### Finding the right pressure for a target lattice parameter c in SiGe (Pmma)

Using Tersoff in LAMMPS, I looked for the pressure at which the lattice parameter c of SiGe (Pmma) equals 5.49 Å to within 0.01 Å. Only the following settings could be computed: 0, 1.5, 3 and 6 GPa.

I began with 0 GPa, which gives 5.52 Å. So far the value was too high. It is well established that pressure usually shortens the lattice parameters, so the next setting to try was 3 GPa, and it gave 5.46 Å. Fitting a straight line to the last two runs points to about 1.5 GPa. The nearest setting, 1.5 GPa, gives 5.49 Å. This is within the tolerance, so the search is over.